Target: band gap of ZnSnSeS (single layer) at 0.645 eV ± 0.006 eV. Variable: strain along the line at right angles to a shortest lattice vector under uniaxial stress. Method HSE06, program VASP. Structures relaxed beforehand with PBEsol. Runs are available only at -2, -1, 0, +1 and +2 %.

The first calculation, at 0 %, gives 0.683 eV. High by more than the tolerance. Second point at -1 %: 0.664 eV.

A line through the last two results gives about -2.0 %. Nearest setting is -2 %, result 0.649 eV. That meets the tolerance. No further runs needed.

Run list, in order of execution:

```
strain (%),band gap (eV)
0,0.683
-1,0.664
-2,0.649
```